The question here is at which biaxial strain in the (001) plane the minimum direct gap of Ba2ZrTiO6 (P4mm) reaches 2.181 eV, within 0.020 eV. Calculations with PBE in VASP 6.6.1 are used to answer it. The available settings are limited to -3.6, -2.4, -1.2 and 0 %, and no runs are possible between or beyond them.

Starting at −2.4 %, the calculation gives 2.287 eV. The result is too high. To see which way to move, a second run is made at 0 %, giving 2.005 eV. From the last two runs, a linear estimate places the target near −1.5 %. The run at −1.2 %, the nearest available setting, gives 2.184 eV. The run at −1.2 %, with 2.184 eV, meets the target of 2.181 eV. This took three runs in total.